The question here is which of 15 crystals that contain lead has a formation energy of -0.650 eV/atom, within 0.100 eV/atom. The formation energy is calculated with LDA in GPAW, one candidate at a time. The table below lists the volume per atom of each candidate, taken from earlier calculations.

```
candidate    structure  volume per atom (Å³)
MgPb3Se4         Pm-3m                 25.96
Cu3Ag3Pb2         Pmm2                 16.80
ZrHf3Pb4S12         Pm                 22.10
BaW2PbO8           I-4                 14.91
BaZr2PbO6         Cmmm                 13.87
HgPbS2            R-3m                 22.17
CaZr2PbO6         Pmm2                 13.65
CuPbO2          P4/mmm                 12.97
SiGePb2O8         C2/m                 10.91
PbF2          fluorite                 16.26
PtPbTeSe           R3m                 24.17
BaSrPb2O6       P4/mmm                 14.84
TiTaPb2O6       P4/mmm                 12.34
AgPb            P4/mmm                 21.98
La2GaAg4Pb        R-3m                 21.50
```

The choice is guided by a trend seen in earlier results for crystals that contain lead: a larger volume per atom mostly comes with a higher formation energy.

The search opens with BaW2PbO8, whose formation energy is -2.592 eV/atom. Since the result is too low, we move to ZrHf3Pb4S12, whose volume per atom of 22.10 Å³ is larger. Its result is -1.272 eV/atom. Following a straight line through the previous two results leads to a volume per atom of about 25.49 Å³, so the next candidate is MgPb3Se4, at 25.96 Å³. It gives -0.636 eV/atom. With -0.636 eV/atom, MgPb3Se4 reaches the target of -0.650 eV/atom, and we stop after three runs.